## Finding the biaxial strain in the (001) plane that gives LaCo2B2 (I4/mmm) a desired volume per atom

This section seeks the biaxial strain in the (001) plane at which LaCo2B2 (I4/mmm) attains a volume per atom of 13.394 Å³, to within 0.020 Å³, using SevenNet-0 as implemented in SevenNet. Calculations are available only at -0.8, 0, +0.8 and +1.6 %, so the answer can be given only in terms of these settings.

A first calculation at 0 % gives a value of 13.226 Å³.

It is established that stretching a crystal usually gives it more volume. As the value found up to this point is too low, the search continued at +0.8 %, where the calculation gave 13.337 Å³.

The direction was right but the step was too small, so the search moves on to +1.6 %, where the result is 13.448 Å³.

The search ends without a setting that meets the tolerance. The target of 13.394 Å³ lies between the results at the neighbouring settings +0.8 % and +1.6 %, yet neither comes close enough, the nearer being +1.6 % with 13.448 Å³. A straight line between the two results would reach the target at about +1.21 %.

The runs described above are collected in the table below, in the order in which they were carried out.

| strain (%) | volume per atom (Å³) |
|---|---|
| 0 | 13.226 |
| 0.8 | 13.337 |
| 1.6 | 13.448 |